The question is at which biaxial strain in the (0001) plane the maximum zone-centre phonon frequency without LO shift of GaBP2 (P3m1) reaches 705.3 cm⁻¹. A tolerance of 0.5 cm⁻¹ is allowed. Calculations with PBEsol in Quantum ESPRESSO answer it. Only the following settings can be computed: -1.6, -0.8, 0, +0.8 and +1.6 %.

First run: at 0 %, the value is 708.0 cm⁻¹. The value lies above the target. The direction is not yet known. So we try +1.6 %, which gives 703.5 cm⁻¹. A straight line through the last two runs reaches the target at about +0.96 %. The nearest available setting is +0.8 %. It gives 705.6 cm⁻¹. The result is close enough to 705.3 cm⁻¹. No further run is needed.